Among 11 crystals of space group R-3, one with a formation energy of -3.3480 eV/atom, within 0.1000 eV/atom, is wanted. Calculations with r2SCAN in the unnamed plane-wave code treat one candidate at a time. The table below lists the mean atomic masses of the candidates, which are already known.

| candidate | mean atomic mass (u) |
|---|---|
| Hf3Ni4 | 110.03 |
| La2MnZnO6 | 49.41 |
| Ag6TeO6 | 66.99 |
| Al3GaO6 | 24.67 |
| Sr2LaRuO6 | 51.12 |
| ScAl3O6 | 22.19 |
| Ca2LaRuO6 | 41.61 |
| GaInF6 | 37.32 |
| CuGeO3 | 36.83 |
| Ba2LaRuO6 | 61.06 |
| Ti3Ni4 | 54.05 |

The choice is guided by a trend seen in earlier results for crystals of space group R-3. In these, the formation energy is mostly higher where the mean atomic mass is higher.

1. The search starts with Al3GaO6. The result is -2.9123 eV/atom.
2. The value lies above the target. A lower mean atomic mass is called for, and ScAl3O6, at 22.19 u, gives -3.3195 eV/atom.

This lies within the tolerance. This crystal is the one that was sought.